Among 11 films that contain indium, one with an electron affinity of 4.068 eV, within 0.030 eV, is wanted. The calculations are done with PBEsol+D3(BJ) in GPAW 26.7.0, candidate by candidate. The structures used here come from an earlier relaxation with PBE, not with the method of the present calculations. The band gap of each candidate is known from earlier calculations and is listed below.

```
candidate	crystal structure	film	band gap (eV)
InP(10-10)	wurtzite	14.6 Å	0.79
In2SbAs(11-20)	P3m1	9.0 Å	0.86
AlIn2As2P(010)	Cm	4.2 Å	1.83
In2O3(0001)	R-3c	4.9 Å	1.14
LiInSe2(010)	Pna2_1	17.1 Å	1.65
In2AsP(11-20)	R3m	4.3 Å	1.67
GaInP2(100)	Pmn2_1	4.0 Å	1.97
InCuSe2(110)	I-42d	4.2 Å	1.16
Ga2InSb2As(11-20)	P3m1	8.8 Å	0.74
GaInSbAs(11-20)	R3m	4.4 Å	1.20
Al2InAs3(010)	Imm2	18.7 Å	0.78
```

Among films that contain indium, earlier results suggest that the electron affinity is mostly smaller when the band gap is larger. The search makes use of this trend.

First, we calculate GaInSbAs(11-20). The result is 3.850 eV. That is too low. Moving to a smaller band gap, we take In2SbAs(11-20), whose band gap is 0.86 eV. Its result is 4.085 eV. Since this is close enough to 4.068 eV, we have found the crystal and stop here after two runs.